Which of the crystals that contain silicon has the shear modulus I want?

Among 12 crystals that contain silicon I want to find one with a shear modulus of 77.1 GPa, within 4.0 GPa. The shear modulus is computed with rigid-ion Morse in LAMMPS for one candidate after another.

From earlier calculations I already know the volume per atom of each candidate:

<table>
<tr><th>candidate</th><th>volume per atom (Å³)</th></tr>
<tr><td>TiSiO4 (I-4)</td><td>20.0</td></tr>
<tr><td>Si3SnO8 (C2)</td><td>14.8</td></tr>
<tr><td>Li4MgZnSiGeO8 (Pm)</td><td>10.6</td></tr>
<tr><td>Zr2SiSnO8 (Cmm2)</td><td>11.4</td></tr>
<tr><td>Mg3SiO5 (P4/nmm)</td><td>10.7</td></tr>
<tr><td>Ti2SiSnO8 (Pmmm)</td><td>10.3</td></tr>
<tr><td>SiSn3O8 (R-3)</td><td>10.3</td></tr>
<tr><td>Ba6SiGeO10 (I-42m)</td><td>17.3</td></tr>
<tr><td>SiGe2SnO8 (Imm2)</td><td>9.7</td></tr>
<tr><td>SiGeSn2O8 (P2_1)</td><td>10.4</td></tr>
<tr><td>SiO2 (P3_121)</td><td>12.7</td></tr>
<tr><td>Si2SnO6 (C2)</td><td>14.8</td></tr>
</table>

Earlier results for crystals that contain silicon show that those with a larger volume per atom mostly have a lower shear modulus. I use this to guide my choice. The first candidate is Li4MgZnSiGeO8. It gives 39.0 GPa. The result is too low. The next candidate should have a smaller volume per atom, so I take SiGe2SnO8, with 9.7 Å³, and obtain 74.7 GPa. The result lies within the tolerance of the target, which makes this the crystal I wanted.